The aim was to find which of 12 crystals of three elements had an effective electron mass of 0.51 mₑ, within 0.02 mₑ. The effective electron mass was calculated for one candidate at a time with MS2 in VASP 6.6.1. The structures used here had first been relaxed with PBE. Earlier calculations had already given the band gap for every candidate, as shown in the following table.

```
candidate  structure  band gap (eV)
Ba2Sb2O5      P2_1/c          1.910
CaCdF4        P4/mmm          4.335
Hg2As3I         C2/c          0.799
Al5As4P          R3m          1.784
ZrGeO4        Pmn2_1          2.068
Si2GeN4           Pm          3.705
GeCO4          F-43m          3.228
YTaO4           P2/c          4.224
LaAlO3        I4/mcm          3.730
Rb4Br3Cl       Pm-3m          4.972
ZrGeO4          Cmmm          1.587
Zn4SeS3          R3m          1.795
```

Earlier results for crystals of three elements showed that those with a larger band gap mostly had a larger effective electron mass. This guided the choice of candidates.

First, Zn4SeS3 was calculated, giving 0.16 mₑ. The value fell short of the target, so the search moved to a larger band gap, taking ZrGeO4 (Pmn2_1) (2.068 eV). It gave 0.37 mₑ. Since the value was too low, GeCO4 was calculated next, as its band gap of 3.228 eV was larger. The result was 0.51 mₑ. This crystal satisfied the target within the tolerance, and no further candidates were checked.